Target: a bulk modulus of 192 GPa, within 6 GPa, among 8 crystals that contain gallium. Calculations run one candidate at a time, with PET-OMAD-S in UPET 0.3.1.

Known formation energy of the candidates, taken from earlier calculations:

| candidate | formation energy (eV/atom) |
|---|---|
| GaIn4N5 (Imm2) | −0.10 |
| Al3GaPN3 (P3m1) | −0.84 |
| Ga4InN5 (R3m) | −0.44 |
| GaInSb2 (I-42d) | −0.10 |
| YAl2GaN4 (I4/mmm) | −0.94 |
| Sc2GaInN4 (R-3m) | −1.01 |
| CaZn2Ga2 (P4/nmm) | −0.37 |
| Ga3InBi3P (R3m) | 0.02 |

Guide for the choice: in earlier results for crystals that contain gallium, formation energy and bulk modulus mostly move in opposite directions, a higher formation energy with a lower bulk modulus.

1. Starting with Ga3InBi3P: 45 GPa.
2. Since the value is too low, YAl2GaN4 is tried next for its lower formation energy of −0.94 eV/atom. It gives 192 GPa.

Found after two runs: this crystal is within the tolerance of the target value.